Looking through crystals of four elements for the target effective hole mass

Which of 12 crystals of four elements reaches an effective hole mass of 0.36 mₑ, within 0.03 mₑ? We compute candidates one by one using LDA in GPAW with local orbitals. The structures come from an earlier relaxation with rev-vdW-DF2, a different method from the one used here.

The table lists the band gap of every candidate, taken from earlier calculations.

```
candidate   structure  band gap (eV)
WMoTe2Se2          Cm            0.8
AlGe2BiS5        P3m1            0.4
Ge2Sn2TeS3         Pm            0.4
BiSbSe2S           Cm            0.4
InGe2BiS5        P3m1            0.7
Ge4TeSeS2          Pm            0.6
Sn8Te2Se5S         Pm            0.4
W3MoSe3S5          Pm            0.9
Ge4Te2SeS          Cm            0.4
ScGe2BiS5        P3m1            0.8
GeBiSb3S7        P3m1            0.3
SnPbSeS          P3m1            0.6
```

Earlier results for crystals of four elements show that those with a larger band gap mostly have a larger effective hole mass. This guides the choice of candidates.

BiSbSe2S goes first, with an effective hole mass of 0.49 mₑ. We need a lower value and turn to GeBiSb3S7, with a smaller band gap of 0.3 eV. It returns 0.34 mₑ. The result meets the target of 0.36 mₑ, so this crystal is the answer.